Here we have 9 crystals of space group R3m, and we want the one whose band gap is 1.30 eV, within 0.05 eV. We'll compute band gap candidate by candidate with r2SCAN in GPAW. All structures had already been relaxed with PBE before these calculations.

We already have the mean atomic mass for every candidate, listed below.

\begin{tabular}{lr}
\hline
candidate & mean atomic mass (u) \\
\hline
HfGe2N4 & 54.25 \\
ZnSiN2 & 30.37 \\
InTlGeI3Cl3 & 97.65 \\
In2SbAs & 106.58 \\
ZnSnN2 & 53.03 \\
GaInBiAs & 117.11 \\
LiBS2 & 20.47 \\
ZnGeN2 & 41.51 \\
NaVS2 & 34.51 \\
\hline
\end{tabular}

Looking at earlier results for crystals of space group R3m, we see that a higher mean atomic mass usually comes with a smaller band gap. That tells us where to look.

We begin with ZnSiN2 and get a band gap of 1.01 eV. This is too low. A crystal with a lower mean atomic mass is next. This is LiBS2, with a mean atomic mass of 20.47 u. It gives 1.30 eV. LiBS2 works, with 1.30 eV. We needed two runs to find it.